Among 14 crystals that contain selenium, the aim is to find a crystal with a mean nearest-neighbour distance of 2.54 Å, within 0.02 Å. The calculations use PET-OMat-S in UPET 0.3.1 and treat one candidate at a time. The following table lists the candidates and their mean atomic masses, which are already known.

| candidate | structure | mean atomic mass (u) |
|---|---|---|
| Mg3ZnSe4 | P-43m | 57 |
| Rb2Li2SeS | P2_1/m | 49 |
| In4CdP4Se | R3m | 77 |
| HgPbSeS | Pmm2 | 130 |
| Ge2SnSe3 | Immm | 83 |
| Hg5SeS4 | Cm | 121 |
| NaLi2TiCuSe4 | P-42m | 52 |
| ZnCdSnPb2Se5 | Cm | 111 |
| HgPbSeS | P3m1 | 130 |
| MgZn4CdSe2S4 | C222 | 57 |
| Pb3TeSe2 | C2/c | 151 |
| AlCdSbSe | R3m | 85 |
| Ag2HgSnSe2S2 | C2 | 95 |
| Ni2SeS | P-6m2 | 57 |

In earlier results for crystals that contain selenium, a larger mean nearest-neighbour distance is mostly found together with a higher mean atomic mass. This helps in picking the next candidate. The first result is that of NaLi2TiCuSe4: 2.51 Å. The result is too low. Turning to a higher mean atomic mass, the next candidate is Mg3ZnSe4 (57 u), which gives 2.54 Å. The crystal therefore meets the condition, and no further candidates need to be checked.